Finding the biaxial strain in the (100) plane that gives IrRu3 (Imm2) the wanted Fermi velocity

Task: find the biaxial strain in the (100) plane at which the Fermi velocity of IrRu3 (Imm2) reaches 5.813 ×10⁵ m/s, within 0.020 ×10⁵ m/s. Each trial is a PBEsol calculation in Quantum ESPRESSO. For this exercise, the available settings are limited to -1.6, -0.8, 0, +0.8 and +1.6 %.

At -0.8 %, the first run gives 6.185 ×10⁵ m/s. At this point the result is too high, but one run cannot show the direction. A second run at 0 % yields 6.083 ×10⁵ m/s. From a linear estimate based on the last two runs, the target lies near +2.12 %. The closest setting we can use is +1.6 %, giving 5.825 ×10⁵ m/s. The target of 5.813 ×10⁵ m/s is now met within the tolerance, and the search is complete.